This search goes through 11 crystals that contain oxygen to find one with a density of 11.00 g/cm³, within 0.20 g/cm³. Candidates are calculated one by one with SCAN+rVV10, using VASP.

For every candidate, the mean atomic mass is already known. It is listed in the table below.

```
candidate           mean atomic mass (u)
Ti2N2O (I4/mmm)                    27.95
NiO2 (CdI2 type)                   30.23
PtO2 (CdI2 type)                   75.69
HfO2 (rutile)                      70.16
PdO2 (CdI2 type)                   46.14
SnO2 (I4_1/amd)                    50.24
Mg2TiGeO6 (C2/m)                   26.51
Ba4CaO5 (I4/m)                     66.94
HfO2 (P4_2/nmc)                    70.16
SrCaSn2O6 (P4/mmm)                 46.11
ZrO2 (P4_2/nmc)                    41.07
```

The choice is guided by earlier results for crystals that contain oxygen. In these, the crystals with a higher mean atomic mass mostly also have a higher density.

1. First, ZrO2 is calculated. The result is a density of 6.09 g/cm³.
2. To raise the result, we choose a higher mean atomic mass. The candidate PtO2 (75.69 u) gives 11.11 g/cm³.

This result is within the tolerance, so this is the crystal being sought.